Which of 11 crystals that contain gallium has a band gap of 0.78 eV, within 0.10 eV? The band gap is calculated with r2SCAN in the unnamed code, one candidate at a time.

Earlier calculations give the formation energy of each candidate. The table lists these values.

| candidate | formation energy (eV/atom) |
|---|---|
| GaSe (zinc blende) | -0.203 |
| Al2GaBiSb4 (P-4m2) | -0.071 |
| Al2GaTlBAs5 (R3m) | -0.165 |
| Ga7Sn (R3) | 0.130 |
| YGaO3 (R-3c) | -2.946 |
| AlGaIn2S6 (Cm) | -0.863 |
| Cs2LiGaH4F2 (C2/m) | -1.217 |
| Mg2GaAuS4 (I-42m) | -1.073 |
| AlGaBAs3 (P3m1) | -0.198 |
| GaCu (P3m1) | 0.091 |
| LuGaO3 (R3) | -2.803 |

The choice follows a trend seen in earlier results for crystals that contain gallium. Those with a higher formation energy mostly have a smaller band gap.

The search begins with Mg2GaAuS4, which gives a band gap of 1.85 eV. The result is too high. We turn to a higher formation energy and choose GaSe (-0.203 eV/atom). It yields 0.00 eV. The last two results define a straight line. It meets the target at a formation energy of about -0.570 eV/atom. AlGaIn2S6, at -0.863 eV/atom, is nearest among those left. It yields 1.76 eV. No crystal was found. The window for the formation energy was -0.863 eV/atom to -0.203 eV/atom. This window follows from the data and from the rule behind the search. None of the untried candidates falls inside it. The closest result was 0.00 eV, for GaSe.